We look for the biaxial strain in the (0001) plane that brings the maximum zone-centre phonon frequency without LO shift of Zn2SeS (P3m1) to 318.6 cm⁻¹ (tolerance 0.5 cm⁻¹), using LDA in VASP. Runs are possible only at -1.5, -0.75, 0, +0.75 and +1.5 %.

We start at +1.5 % and get 309.4 cm⁻¹. The opening run takes an extreme setting. Its value comes out too low, so only the settings on one side stay in play. Next is +0.75 %, which gives 310.6 cm⁻¹.

The last step went the right way but not far enough, so the next run goes on to -0.75 %. It gives 315.4 cm⁻¹. A straight line through the last two runs reaches the target near -1.75 %. The nearest available setting is -1.5 %, which gives 318.8 cm⁻¹. The result is close enough to the target of 318.6 cm⁻¹. The search stops here.